Matching a required surface energy among films with (11-20) faces

The search covers 15 films with (11-20) faces for a surface energy of 1.552 J/m² ± 0.080 J/m². Each candidate is calculated separately with PET-OMAD-S in UPET. For each candidate, the mean nearest-neighbour distance is available from earlier calculations. The values are as follows.

<table>
<tr><th>candidate</th><th>crystal structure</th><th>film</th><th>mean nearest-neighbour distance (Å)</th></tr>
<tr><td>Hf2Ti2C3N(11-20)</td><td>R-3m</td><td>7.9 Å</td><td>2.1060</td></tr>
<tr><td>VAl(11-20)</td><td>WC type</td><td>4.1 Å</td><td>2.4613</td></tr>
<tr><td>WSiC2(11-20)</td><td>R3m</td><td>9.3 Å</td><td>1.8881</td></tr>
<tr><td>Li5In4(11-20)</td><td>P-3m1</td><td>9.4 Å</td><td>2.8462</td></tr>
<tr><td>CaSi2(11-20)</td><td>CdI2 type</td><td>15.5 Å</td><td>2.5866</td></tr>
<tr><td>AuPd(11-20)</td><td>R-3m</td><td>9.8 Å</td><td>2.7351</td></tr>
<tr><td>Si2Ge3C(11-20)</td><td>P3m1</td><td>9.3 Å</td><td>2.1716</td></tr>
<tr><td>ScAgS2(11-20)</td><td>R3m</td><td>5.5 Å</td><td>2.4222</td></tr>
<tr><td>MgZnSe2(11-20)</td><td>R3m</td><td>8.2 Å</td><td>2.4308</td></tr>
<tr><td>NaSbO3(11-20)</td><td>R-3</td><td>5.3 Å</td><td>1.9948</td></tr>
<tr><td>Be2Cd2HgTe5(11-20)</td><td>R3m</td><td>6.4 Å</td><td>2.5846</td></tr>
<tr><td>GaAlP2(11-20)</td><td>P3m1</td><td>5.8 Å</td><td>2.3276</td></tr>
<tr><td>Si7Pb(11-20)</td><td>R3m</td><td>9.9 Å</td><td>2.3796</td></tr>
<tr><td>VNiF(11-20)</td><td>R3m</td><td>5.2 Å</td><td>2.0815</td></tr>
<tr><td>Cd2TeS(11-20)</td><td>R3m</td><td>4.4 Å</td><td>2.5315</td></tr>
</table>

Earlier results for films with (11-20) faces show that those with a larger mean nearest-neighbour distance mostly have a lower surface energy. This guides the choice of the next candidate. First run: Hf2Ti2C3N(11-20), giving 3.414 J/m². The result is above target. Next is AuPd(11-20), with a larger mean nearest-neighbour distance of 2.7351 Å, giving 1.593 J/m². This is close enough to 1.552 J/m². The crystal sought has been found after two runs.